Biaxial strain in the (0001) plane as a means of setting the mean nearest-neighbour distance of SnGeSiC (P3m1)

We determine the biaxial strain in the (0001) plane at which the mean nearest-neighbour distance of SnGeSiC (P3m1) reaches 2.202 Å to within 0.001 Å, using PBE calculations performed with GPAW. The available runs are restricted to settings of 0, +0.8, +1.6 and +2.4 %.

The first run, at +1.6 %, gives 2.211 Å. The value obtained so far is too high. Since stretching a crystal usually moves its atoms apart, the next run used +0.8 %, which gave 2.204 Å. The result approached the target without attaining it, and the next setting, 0 %, lies further on. It returns 2.198 Å. Although 0 % and +0.8 % are neighbouring settings whose results enclose the target of 2.202 Å, both remain outside the tolerance. The search therefore ends without a match. The closest result, 2.204 Å, belongs to +0.8 %, and interpolation suggests that the target would be reached at about +0.53 %.